## Setting the product of resistivity and mean free path of Al2Cu (I4/mcm): a search over strain along [001] under uniaxial stress

The question is which strain along [001] under uniaxial stress brings the product of resistivity and mean free path of Al2Cu (I4/mcm) to 7.81 ×10⁻¹⁶ Ω m², within 0.01 ×10⁻¹⁶ Ω m². Calculations with r2SCAN in the unnamed code answer it. The available settings are limited to -1.2, 0, +1.2 and +2.4 %.

First run, at +1.2 %: 7.87 ×10⁻¹⁶ Ω m². Above target, direction not yet known. A second run at −1.2 % yields 8.07 ×10⁻¹⁶ Ω m². By a linear estimate the target lies at about +1.9 %. The next run is at the nearest available setting, +2.4 %: 7.81 ×10⁻¹⁶ Ω m². This meets the target of 7.81 ×10⁻¹⁶ Ω m² within tolerance, so no further runs are needed.

The following table lists each of the runs above in the order in which they were carried out.

\begin{tabular}{lr}
\hline
strain (\%) & resistivity × mean free path (×10⁻¹⁶ Ω m²) \\
\hline
1.2 & 7.87 \\
-1.2 & 8.07 \\
2.4 & 7.81 \\
\hline
\end{tabular}